Selecting from crystals that contain yttrium by target band gap

The aim is to find, among 10 crystals that contain yttrium, one with a band gap of 2.27 eV, to within 0.10 eV. The band gap is calculated with LDA in CP2K, one candidate at a time.

Earlier calculations supply the formation energy for the candidates, tabulated here.

```
candidate    structure  formation energy (eV/atom)
YInP2           P4/mmm                      -0.787
YAlGa3In3N8         Pm                      -0.737
YAl4BN6           P3m1                      -1.421
Y6SiPbC2        P4/mmm                      -0.611
Y2S3             P-3m1                      -2.210
YInO3              R3c                      -2.834
YScGa2N4          R-3m                      -1.234
LaYGa2O6           R32                      -2.977
YInCu2         Heusler                      -0.398
Y2AlGaN4          Pmm2                      -1.407
```

For crystals that contain yttrium, earlier data link a higher formation energy to a smaller band gap in most cases, and this steers the selection. The search starts with LaYGa2O6, which gives 3.89 eV. The last result is too high, so a crystal with a higher formation energy comes next: Y2S3, at -2.210 eV/atom. It gives 1.49 eV. The result falls short, so a lower formation energy is tried: YInO3, at -2.834 eV/atom, gives 2.68 eV. Search closed without a match. On the results so far and the rule guiding the search, the wanted crystal should have a formation energy between -2.834 eV/atom and -2.210 eV/atom, but none of the untried candidates falls within that range. The nearest result was that of YInO3, at 2.68 eV.